### Searching films that contain selenium for a chosen ionisation energy

Among 11 films that contain selenium, we look for one whose ionisation energy is 5.541 eV, give or take 0.050 eV, using LDA in VASP to calculate one candidate after another. Earlier calculations supply one number per candidate, the band gap:

| candidate | crystal structure | film | band gap (eV) |
|---|---|---|---|
| TlBiTeSe(11-20) | R3m | 4.3 Å | 1.091 |
| ZnCdSe2(11-20) | R3m | 4.1 Å | 2.043 |
| Sc2GeTe2Se2(100) | Imm2 | 5.6 Å | 0.477 |
| K2Se3(110) | Cmc2_1 | 12.0 Å | 0.881 |
| Pb5SeS4(100) | I4/mmm | 8.3 Å | 1.009 |
| PbSe(110) | rock salt | 17.4 Å | 0.541 |
| Ge2Sb2Se5(010) | Cm | 11.2 Å | 0.455 |
| Zn2TeSe(11-20) | P3m1 | 8.2 Å | 1.925 |
| Mg2SeS(11-20) | R3m | 18.2 Å | 2.770 |
| MgSe(001) | rock salt | 8.2 Å | 1.772 |
| CdPbTeSe(11-20) | R3m | 4.2 Å | 1.264 |

Earlier results for films that contain selenium show that those with a larger band gap mostly have a higher ionisation energy. This guides the choice of the next candidate.

The search starts with K2Se3(110), whose ionisation energy turns out to be 4.418 eV. That is too low, so the next candidate should have a larger band gap: Zn2TeSe(11-20), at 1.925 eV. It gives 5.673 eV. A linear estimate from the last two results points to a band gap near 1.815 eV. The closest remaining candidate is MgSe(001), with 1.772 eV, and its result is 5.532 eV. This is the crystal the search was looking for, found after three runs.